Which of 13 films that contain magnesium has an electron affinity of 3.61 eV, within 0.06 eV? The electron affinity is calculated with PBEsol in GPAW 26.7.0, one candidate at a time. All calculations start from structures relaxed earlier with r2SCAN. Each candidate has a band gap from earlier calculations. These are listed below.

\begin{tabular}{lrrr}
\hline
candidate & crystal structure & film & band gap (eV) \\
\hline
Mg5Te3Se2(100) & C2/m & 18.3 Å & 1.1 \\
Mg4Se3S(11-20) & P-6m2 & 8.9 Å & 2.3 \\
MgSiO3(001) & C2/c & 7.4 Å & 3.0 \\
MgZnO2(11-20) & P3m1 & 8.2 Å & 2.1 \\
MgCd5SeS5(10-10) & P31m & 18.6 Å & 1.6 \\
MgO(001) & – & 8 Å, Mg at the surface & 3.8 \\
Mg2TeSe(11-20) & – & 8 Å, Te at the surface & 2.7 \\
SrMgSe2(110) & P4/mmm & 8.9 Å & 0.9 \\
MgCd2Te2Se(010) & Cm & 9.0 Å & 1.8 \\
MgCdHgTe3(010) & Imm2 & 4.6 Å & 1.8 \\
MgTe(110) & rock salt & 12.5 Å & 0.5 \\
MgSe(11-20) & – & 8 Å, Se at the surface & 2.8 \\
MgPb2Te2Se(110) & I4mm & 12.6 Å & 0.5 \\
\hline
\end{tabular}

Earlier results for films that contain magnesium show that those with a larger band gap mostly have a smaller electron affinity. This guides the choice of candidates.

The first candidate is MgPb2Te2Se(110). Its electron affinity comes out as 4.02 eV. This is too high, so the next candidate has a larger band gap: Mg5Te3Se2(100), with 1.1 eV. It gives 4.09 eV. The result for Mg5Te3Se2(100) runs against the expected trend. The band gap does not fully determine the outcome. Further candidates follow. Since the value is above the target, the search moves to a larger band gap. MgCd2Te2Se(010), at 1.8 eV, yields 3.91 eV. Linear estimate from the last two results: a band gap of about 3.0 eV. The closest remaining candidate is MgSiO3(001), at 3.0 eV. Result: 2.80 eV. A straight line through the last two results puts the target at a band gap of about 2.1 eV. Of the remaining candidates, MgZnO2(11-20) comes nearest (2.1 eV) and gives 3.65 eV. With this result inside the tolerance, the crystal is identified and the search is complete after five runs.